We want to find, among 10 crystals of two elements, a crystal with a static permittivity of 12.9, allowing 0.3 either way. The static permittivity is calculated for one candidate after another with PBE+D3(BJ) in VASP.

The table below lists the minimum direct gap of each candidate, taken from earlier calculations.

| candidate | minimum direct gap (eV) |
|---|---|
| CsCl (CsCl type) | 5.2 |
| SiS2 (P2_1/c) | 3.1 |
| BiI3 (C2/m) | 2.3 |
| WS2 (R3m) | 1.9 |
| ZnSe (wurtzite) | 1.3 |
| BSb (zinc blende) | 2.7 |
| CaBr2 (rutile) | 4.4 |
| SnS2 (P6_3mc) | 1.4 |
| BiI3 (P-31m) | 2.2 |
| AlAs (zinc blende) | 2.0 |

When we look at earlier results for crystals of two elements, a larger minimum direct gap tends to go with a lower static permittivity. That gives us a sensible way to choose.

First up is BiI3 (P-31m), for which we obtain 14.0. Too high. The next candidate should have a larger minimum direct gap, so we take BSb, at 2.7 eV, and get 11.9. If the minimum direct gap and the result were linked by a straight line, the target would sit at about 2.5 eV. We choose BiI3 (C2/m), whose minimum direct gap of 2.3 eV is closest, and get 12.7. We are now close enough to the target of 12.9, and this crystal is the one we wanted.